Our goal is an effective hole mass of 0.54 mₑ, within 0.03 mₑ, and the candidates are 13 crystals of three elements. Each is calculated separately with PBE+D3 using GPAW 26.7.0. The structures used here were not relaxed with the same method but had been relaxed beforehand with PBE+D3(BJ).

Before the search begins, it helps to recall the band gap of each candidate, which earlier calculations have already provided. These values are given in the following table.

```
candidate  structure  band gap (eV)
MgSn5O6         P4mm            0.5
In4Se3S           Cm            0.4
In2SeS           P-1            0.7
Ga2TeSe         P3m1            0.3
B6PN5          P-6m2            0.5
CdSnS2           R3m            0.6
SiPbN2          P3m1            0.8
CdHgI4         P-4m2            1.5
Ga4TeSe3        P3m1            0.5
GaIn2Se3          Cm            0.4
Zn2PI            R3m            0.8
Ga6Se5S           Cm            0.9
LiAsBr4         C2/m            1.9
```

For crystals of three elements, earlier results suggest that the band gap and the effective hole mass tend to rise together: a larger band gap mostly comes with a larger effective hole mass. This guides the choice of candidates.

The first candidate is LiAsBr4, and its effective hole mass comes out as 0.95 mₑ. Since the value lies above the target, we turn to a crystal with a smaller band gap, namely CdHgI4 with 1.5 eV, and obtain 0.56 mₑ. With that, the search is over, since this crystal matches the target within the tolerance after two runs.